Which of 10 crystals of three elements has a mean nearest-neighbour distance of 2.482 Å, within 0.030 Å? Each candidate is calculated in turn. The calculations use rVV10 in VASP 6.6.1. For all candidates, the mean atomic mass is known in advance. The values follow.

| candidate | structure | mean atomic mass (u) |
|---|---|---|
| BaTiO3 | cubic perovskite | 47 |
| ZrSeS | Cm | 67 |
| AlBAs2 | P3m1 | 47 |
| Pt2TeS3 | P-3m1 | 102 |
| Sn2Te3Se | P3m1 | 117 |
| Al4BiSb3 | I4mm | 85 |
| SnPbO2 | Cmc2_1 | 89 |
| GeSnO2 | Cmc2_1 | 56 |
| Pb2TeO | P-4m2 | 139 |
| Ge4Se3S | R3m | 70 |

Earlier results for crystals of three elements show a trend. Those with a higher mean atomic mass mostly have a larger mean nearest-neighbour distance. This guides the choice. The rule applies only to crystals of three elements.

A first calculation for GeSnO2 gives 2.009 Å.

The value falls short. A higher mean atomic mass should help. SnPbO2 has 89 u and gives 2.199 Å.

A linear estimate from the last two results points to a mean atomic mass near 138 u. The closest candidate left is Pb2TeO, with 139 u. Its result is 2.959 Å.

Linear estimate: the target lies at a mean atomic mass of about 108 u. Among those left, Pt2TeS3 is closest, with 102 u. It gives 2.487 Å.

The match is found. The search ends here, after four runs.